**Crystals that contain caesium screened for a given band gap**

It is to be determined which of 11 crystals that contain caesium reaches a band gap of 1.60 eV, with a tolerance of 0.30 eV. The calculations are run one candidate at a time in VASP, with rSCAN. The crystal structures had been relaxed with r2SCAN before these calculations.

The table below gives the known mean atomic mass of every candidate.

```
candidate    structure  mean atomic mass (u)
Cs2PdI6          Fm-3m                125.96
CsLaTi2O6       P4/mmm                 46.35
CsPt2S3           R-3m                103.21
CsAlF4           I-4m2                 39.31
Cs4PdPtC4        P-3m1                 88.12
CsBi2      cubic Laves                183.62
CsNiCl3       P6_3/mmc                 59.59
Cs2NaYF6         Fm-3m                 49.17
Cs2NaYCl6        Fm-3m                 59.04
Cs2PdF6          Fm-3m                 54.03
Cs2NaYBr6        Fm-3m                 85.71
```

For crystals that contain caesium, earlier results indicate that the band gap is mostly smaller when the mean atomic mass is higher. This trend was applied when selecting candidates.

First, CsLaTi2O6 is tried, giving 2.00 eV. The value lies above the target, and a candidate with a higher mean atomic mass is taken: Cs2PdF6 (54.03 u), which gives 2.67 eV. Against the rule of thumb, Cs2PdF6 led further from the target, which shows that more than the mean atomic mass matters. The search is continued nonetheless. Since the value is too high, a higher mean atomic mass is looked for. Cs2NaYCl6 (59.04 u) is chosen and gives 5.61 eV. With Cs2NaYCl6, the result moved away from the target instead of toward it. The mean atomic mass is evidently not all that counts, and further candidates are tried. Since the value is too high, a higher mean atomic mass is looked for. Cs2PdI6 (125.96 u) is chosen and gives 0.15 eV. Fitting a straight line to the last two results gives a mean atomic mass of about 108.19 u. So CsPt2S3 is next, at 103.21 u. Its result is 1.46 eV. The target of 1.60 eV is met within the tolerance, so this crystal is the one that was looked for.